Our task is to find, among 15 bismuth-doped crystals, a crystal with a change in volume per atom of 3.749 %, within 0.100 %. Each candidate is calculated in turn with MACE-MPA-0+D3(BJ), using MACE 0.3.16.

The following table summarises the distance to the site's neighbours for all candidates, as obtained in earlier calculations.

| candidate | crystal structure | defect | mean distance to neighbours (Å) |
|---|---|---|---|
| TiSn3Se8 | P-3m1 | Bi-doped, cell of 36 atoms | 2.8641 |
| GaInSe2 | P3m1 | Bi-doped, cell of 32 atoms | 2.8617 |
| ZrSnSe2S2 | P3m1 | Bi-doped, cell of 24 atoms | 2.7500 |
| Cd2TeSe | P3m1 | Bi-doped, cell of 32 atoms | 2.9913 |
| Mo2TeSe2S | P3m1 | Bi-doped, cell of 24 atoms | 2.9169 |
| Sb2Te2S | P1 | Bi-doped, cell of 30 atoms | 2.7942 |
| Mo4SeS7 | Pm | Bi-doped, cell of 24 atoms | 2.6374 |
| Ga2Se3 | I4_1md | Bi-doped, cell of 40 atoms | 2.7746 |
| TiSnSeS3 | P3m1 | Bi-doped, cell of 24 atoms | 2.7489 |
| MgZnO2 | P4/mmm | Bi-doped, +3% biaxial strain in the (001) plane, cell of 32 atoms | 2.3302 |
| HfSn3S8 | Cm | Bi-doped, cell of 24 atoms | 2.7269 |
| Ga2CdSe4 | I-4 | Bi-doped, cell of 35 atoms | 2.8298 |
| WMoSe3S | P3m1 | Bi-doped, cell of 24 atoms | 2.7346 |
| Si3Ge3N8 | R3 | Bi-doped, cell of 28 atoms | 2.1818 |
| SrTiO3 | P4/mmm | Bi-doped, −0.75% biaxial strain in the (001) plane, cell of 40 atoms | 2.0619 |

Within bismuth-doped crystals, earlier results show that a smaller change in volume per atom is mostly found together with a larger distance to the site's neighbours, and we let this guide the choice.

Beginning with Bi-doped Cd2TeSe, we find a change in volume per atom of 1.177 %. To raise the result, a candidate with a smaller distance to the site's neighbours is selected: Bi-doped Mo4SeS7 (2.6374 Å), giving 3.022 %. As the last result is too low, we pick Bi-doped MgZnO2, whose distance to the site's neighbours of 2.3302 Å is smaller, and find 3.702 %. That falls within the tolerance, so the search ends here with this crystal after three runs.